Finding the biaxial strain in the (001) plane that gives Al5As4P (I-4) a chosen volume per atom

We want the volume per atom of Al5As4P (I-4) to come to 22.70 Å³, give or take 0.06 Å³, by changing the biaxial strain in the (001) plane. Each run is a calculation with PBE in CP2K 2026.2. Only the following settings are available for runs: -4.5, -3, -1.5 and 0 %.

At 0 %, the starting point, the result is 23.09 Å³. Here stretching a crystal usually gives it more volume. With the value so far too high, that places the next run at −3 %, and the result there is 22.31 Å³.

From a straight line through the last two points we estimate −1.5 %. The closest setting available is −1.5 %, giving 22.71 Å³. Since this is within the tolerance, the search is finished after three runs.